A target formation energy among crystals of space group I4/mcm

The task: find, among 9 crystals of space group I4/mcm, a crystal whose formation energy is 0.7774 eV/atom within 0.0400 eV/atom. We run rev-vdW-DF2 in CP2K 2026.2, one candidate at a time.

We already have the mean nearest-neighbour distance for all candidates from earlier calculations. Here they are.

```
candidate  mean nearest-neighbour distance (Å)
NbV4Si3                                   2.46
WBi2                                      3.00
TiV4Si3                                   2.46
WAs2                                      2.60
AlTlSe2                                   2.64
TlSe                                      2.93
InSe                                      2.86
WSb2                                      2.91
TaV4Si3                                   2.46
```

The choice follows a trend seen for crystals of space group I4/mcm. Earlier results show that a larger mean nearest-neighbour distance mostly comes with a higher formation energy.

We start with TiV4Si3: −0.5160 eV/atom. That is too low, so the next pick has a larger mean nearest-neighbour distance: WBi2, at 3.00 Å. It gives 0.7625 eV/atom. That matches the target 0.7774 eV/atom within the tolerance, so this is the crystal we wanted.